We are given 10 crystals that contain niobium and need one with a mean nearest-neighbour distance of 2.166 Å, to within 0.020 Å. Candidates are calculated one by one using r2SCAN in VASP.

For every candidate, the mean atomic mass is known in advance:

```
candidate   structure  mean atomic mass (u)
Ta2NbC3         P-62m                    82
Ta4NbVN6          P-6                    79
Nb2N        CdI2 type                    67
Nb6AuPt          Pm-3                   119
TaNbCo4         F-43m                    85
Nb2GeC           R-3m                    68
NbInO4           Cmmm                    45
NbGaO4          I-4m2                    38
ZrNb3Si2C6       P3m1                    42
K2TaNbO6         Amm2                    45
```

Since earlier results for crystals that contain niobium show that a higher mean atomic mass mostly comes with a larger mean nearest-neighbour distance, the mean atomic mass serves as a guide.

1. To start, we take NbGaO4, which gives 1.967 Å.
2. To bring the value up, the next candidate has a higher mean atomic mass: Nb2N (67 u). It returns 2.170 Å.

This is the crystal we were looking for, so the search ends.